## On the choice of biaxial strain in the (0001) plane for a specified band gap in GaAlN2 (P3m1)

We determine the biaxial strain in the (0001) plane for which the band gap of GaAlN2 (P3m1) comes to 4.282 eV, within 0.020 eV, by a sequence of calculations with HSE06@PBE in GPAW 26.7.0. The crystal structures had previously been relaxed with PBEsol. At settings other than -2, -1, 0, +1 and +2 %, no runs could be done.

The first run, at 0 %, gives 4.219 eV. The value lies below the target. To establish the direction of change, a further run is made at +2 %, which yields 3.923 eV. The last step went in the wrong direction. The next run is therefore at -1 %, on the other side, and gives 4.281 eV. The result therefore agrees with the target of 4.282 eV within the tolerance, and no further run is needed.